Finding the pressure at which Sr2ZrSnO6 (Amm2) attains a chosen lattice parameter a

This section concerns the pressure needed for the lattice parameter a of Sr2ZrSnO6 (Amm2) to reach 8.1732 Å, within a tolerance of 0.0060 Å. I ran rigid-ion Morse calculations in LAMMPS at successive settings. Calculations can be carried out only at the following settings: 0, 2, 4 and 8 GPa.

The initial calculation at 8 GPa resulted in 8.0863 Å. Given that pressure usually shortens the lattice parameters, and that the value so far was too low, the appropriate next setting was 2 GPa. At this setting I found 8.1725 Å. This meets the target: at 2 GPa the value is 8.1725 Å, reached after two runs.